### The biaxial strain in its plane at which PbIF (single layer) reaches a target film height

This section describes how I searched for the biaxial strain in its plane at which the film height of PbIF (single layer) equals 6.180 Å within 0.010 Å, with calculations at the SevenNet-l3i5 level in SevenNet. Only -1.5, -0.75, 0, +0.75 and +1.5 % can be used as settings.

I started at +0.75 %, which gives 6.117 Å. Because the result is too low and a single point gives no direction, the next run was at 0 %. It yields 6.181 Å.

This falls within the tolerance, which ends the search after two runs. By interpolation between the runs, the value of exactly 6.180 Å corresponds to roughly +0.012 %.